This search asks which pressure gives Sc3AlGa2N6 (Cm) a density of 4.74 g/cm³, within 0.02 g/cm³. The calculations are done with r2SCAN in the unnamed plane-wave code. Runs can be done at 0, 4, 8, 12 and 16 GPa, but not at any setting in between or beyond.

We start at 0 GPa and get 4.33 g/cm³.

The current result is too low. Given that pressure raises the density, the setting 4 GPa is the sensible next step, and it yields 4.44 g/cm³.

Drawing a straight line through the last two points puts the target near 14.9 GPa, so we run at 16 GPa, the closest setting available, and get 4.73 g/cm³.

That is close enough to the target of 4.74 g/cm³, so the search ends after three runs.